This search looks for the biaxial strain in the (100) plane that brings the strain normal to the plane of TaPb2BiO6 (Amm2) to −1.060 % within 0.200 %. All runs use PBEsol in VASP 6.6.1. Only the settings -3, -1.5, +1.5 and +3 % were available for the runs.

A first run is made at −1.5 % and gives 0.987 %. With the value too high, the choice of the next setting follows from the fact that a crystal that is stretched in a plane usually gets thinner across it. It is +1.5 %, with a result of −0.956 %. This is within the tolerance, and the search ends after two runs.